Which share of Hg replaced by Sb gives HgTe (zinc blende) a distance to the site's neighbours of 3.0052 Å, to within 0.0006 Å? Calculations with r2SCAN in VASP are used to find out. Consider only 0, 6.25, 12.5 and 25 %, since runs at any other setting are not possible here.

The run at 6.25 % returns 2.9991 Å. This is too low. One run does not show which direction raises the value, so a second run is made at 12.5 %. It gives 3.0035 Å. The change was in the right direction but insufficient. Continuing to 25 % gives 3.0049 Å. This meets the target of 3.0052 Å within the tolerance. The search ends after three runs.